We vary the biaxial strain in the (111) plane for BaSnO3 (cubic perovskite). The goal is a band gap of 3.122 eV, within 0.020 eV. The calculations use N12-SX in VASP. The calculations can be done only at -3, -2, -1 and 0 %.

The first setting tried is 0 %. It yields 2.671 eV. The first run used the setting at one end of the range, and its result was too low. Only settings on one side of it are left. The next run uses -2 %. It gives 2.993 eV. By a straight line through the last two points, the target lies at about -2.8 %. We run at -3 %, the nearest setting. This gives 3.117 eV. The search ends here. At -3 % the value is 3.117 eV, which meets the target of 3.122 eV. It took three runs.